Phosphorus-doped crystals that contain oxygen: screening for a target substitution energy

This report follows a search among 14 phosphorus-doped crystals that contain oxygen. The target is a substitution energy of 4.908 eV within 0.100 eV, and we calculate each candidate with SevenNet-0 in SevenNet. The table shows the change in volume per atom of every candidate, taken from earlier calculations.

| candidate | crystal structure | defect | change in volume (%) |
|---|---|---|---|
| La2O3 | P-3m1 | P-doped, +1.5% biaxial strain in the (0001) plane, cell of 30 atoms | 3.496 |
| Mg3Nb6O11 | P-3m1 | P-doped, cell of 40 atoms | 1.662 |
| IrRuO4 | Cmmm | P-doped, −1.5% biaxial strain in the (100) plane, cell of 24 atoms | 2.809 |
| SrHfO3 | I4/mcm | P-doped, cell of 30 atoms | 4.537 |
| Y2Ti2O7 | Fd-3m | P-doped, cell of 44 atoms | 5.420 |
| LiNbO3 | R-3 | P-doped, cell of 40 atoms | 5.322 |
| Ca3SnO | Pm-3m | P-doped, cell of 35 atoms | 5.309 |
| Ga2O3 | C2/m | P-doped, cell of 30 atoms | 4.534 |
| PtIrO4 | P-42_1m | P-doped, cell of 24 atoms | 2.861 |
| SnO2 | rutile | P-doped, +2% biaxial strain in the (001) plane, cell of 24 atoms | 2.684 |
| MgZnO2 | C2/m | P-doped, cell of 32 atoms | 4.819 |
| Ba2TiNbO6 | P4/mmm | P-doped, cell of 30 atoms | 4.370 |
| AlHO2 | Pa-3 | P-doped, cell of 32 atoms | 12.274 |
| GeO2 | P4_2/mnm | P-doped, cell of 24 atoms | 8.026 |

Among phosphorus-doped crystals that contain oxygen, a larger change in volume per atom mostly goes with a higher substitution energy, according to earlier results. The search uses this to pick candidates. For P-doped Ga2O3, the first candidate, we get 5.768 eV. Too high. We therefore turn to P-doped SnO2, whose change in volume per atom is smaller at 2.684 %, and obtain 5.517 eV. The last value lies above the target, so the next candidate needs a smaller change in volume per atom. We choose P-doped Mg3Nb6O11 (1.662 %), which gives 4.904 eV. This is the crystal in question, and the search ends after three runs.